Which biaxial strain in the (0001) plane gives Nb2AlC (P6_3/mmc) the wanted volume per atom

To find the biaxial strain in the (0001) plane that gives Nb2AlC (P6_3/mmc) a volume per atom of 14.519 Å³ within 0.030 Å³, I ran PBE calculations in Quantum ESPRESSO. The setup allows runs at -1.5, -0.75, 0, +0.75 and +1.5 % and at no other settings.

At 0 %, the first run gives 14.640 Å³.

The value so far is too high. Since stretching a crystal usually gives it more volume, the next run was -0.75 %, which gave 14.508 Å³. This lies within the tolerance of the target, which ends the search.